For Co9S8 (Fm-3m), we search for the biaxial strain in the (110) plane at which the mean nearest-neighbour distance equals 2.153 Å within 0.001 Å. All runs use MACE-MPA-0 in MACE 0.3.16. Runs are possible at -1.5, -0.75, 0, +0.75 and +1.5 %, and at no other setting.

At -1.5 %, the first calculation yields 2.131 Å.
The current result is too low. We use the fact that stretching a crystal usually moves its atoms apart and choose -0.75 % as the next setting. This run gives 2.139 Å.
The last two runs, joined by a straight line, reach the target near +0.56 %. The run at +0.75 %, the nearest setting, returns 2.150 Å.
A linear estimate puts the target at about +1.16 %. The closest available setting is +1.5 %, which yields 2.153 Å.
With this run the target 2.153 Å is met within the tolerance. The search is complete after four runs.